Selection by band gap within crystals that contain gallium

The aim of this search is to find which of 13 crystals that contain gallium has a band gap of 2.244 eV, within 0.090 eV. The band gap is calculated for one candidate at a time with PBE in VASP 6.6.1.

Earlier calculations give the following values of the mean nearest-neighbour distance for the candidates.

```json
[
  {"candidate": "GaInCu2Se4", "structure": "Ama2", "mean nearest-neighbour distance (Å)": 2.45},
  {"candidate": "GaIn3AsN3", "structure": "P3m1", "mean nearest-neighbour distance (Å)": 2.22},
  {"candidate": "Ga3AlN4", "structure": "R-3m", "mean nearest-neighbour distance (Å)": 2.10},
  {"candidate": "Al3Ga3Sb5P", "structure": "P3m1", "mean nearest-neighbour distance (Å)": 2.61},
  {"candidate": "Ga8Sb3As3P2", "structure": "P3m1", "mean nearest-neighbour distance (Å)": 2.50},
  {"candidate": "Y4GaN5", "structure": "R3m", "mean nearest-neighbour distance (Å)": 2.19},
  {"candidate": "Al2Ga2SbAs2P", "structure": "Amm2", "mean nearest-neighbour distance (Å)": 2.46},
  {"candidate": "Al3GaB2As4P2", "structure": "Cm", "mean nearest-neighbour distance (Å)": 2.21},
  {"candidate": "Al3Ga5O12", "structure": "P1", "mean nearest-neighbour distance (Å)": 1.92},
  {"candidate": "Ga2B2Sb2AsP", "structure": "Pm", "mean nearest-neighbour distance (Å)": 2.25},
  {"candidate": "Sc2GaSbTe5Se", "structure": "Pm", "mean nearest-neighbour distance (Å)": 2.81},
  {"candidate": "Al2Ga2Sb3As", "structure": "Pm", "mean nearest-neighbour distance (Å)": 2.58},
  {"candidate": "Al3Ga2InSb6", "structure": "C2", "mean nearest-neighbour distance (Å)": 2.71}
]
```

For crystals that contain gallium, a larger mean nearest-neighbour distance has mostly been accompanied by a smaller band gap in earlier results. This relation is used to direct the search.

The search started from Al3Ga3Sb5P, for which the calculated band gap is 0.000 eV.

The last result is too low, so a crystal with a smaller mean nearest-neighbour distance was taken next: Al3Ga5O12, with a mean nearest-neighbour distance of 1.92 Å. It gave 2.962 eV.

From a linear estimate through the last two points, a mean nearest-neighbour distance of about 2.09 Å is expected to meet the target. Ga3AlN4, with 2.10 Å, lies closest, and it gave 1.113 eV.

The search is complete, and it has not produced a match. Taking the results to date and the guiding rule into account, the mean nearest-neighbour distance of the wanted crystal should be between 1.92 Å and 2.10 Å. The untried candidates do not include any with a value in that interval. The closest result obtained was 2.962 eV, for Al3Ga5O12.